For Ga2SeS (R3m), the share of Ga replaced by Cd is sought at which the maximum gap near the Fermi level equals 1.056 eV to within 0.040 eV. The calculations use LDA in CP2K 2026.2. The available settings are limited to 0, 7.14, 12.5 and 25 %, and no runs can be made at other values.

The first run, at 7.14 %, gives 0.762 eV. This is too low. One run does not show which direction to take, so a second run is made at 0 %. It gives 1.050 eV. This is within the tolerance, and the search ends here.